### TaNbC2 (P-6m2): the pressure for a given lattice parameter c

The task is to find the pressure at which TaNbC2 (P-6m2) has a lattice parameter c of 5.304 Å, within 0.005 Å. The calculations use SCAN in GPAW. Results can be obtained at 0, 5, 10 and 20 GPa only.

The search begins at 0 GPa, which gives 5.331 Å.

So far the value is too high. It is known that pressure usually shortens the lattice parameters. This points to 5 GPa as the next setting. The result is 5.306 Å. The result is close enough to the target. No further runs are needed.